Target: a volume per atom of 10.457 Å³ for Lu4Ti3O12 (R-3), within 0.040 Å³, to be reached by adjusting the pressure. Runs use PBEsol in VASP. Possible settings: 0, 4, 8 and 16 GPa only.

A first calculation at 0 GPa yields 10.965 Å³. Next run: 4 GPa, chosen because the value is too high and pressure lowers the volume per atom. It gives 10.707 Å³. Drawing a straight line through the last two results puts the target near 7.9 GPa. Next run at 8 GPa, the nearest available, gives 10.471 Å³. Target reached within the tolerance after three runs, so no further runs are needed.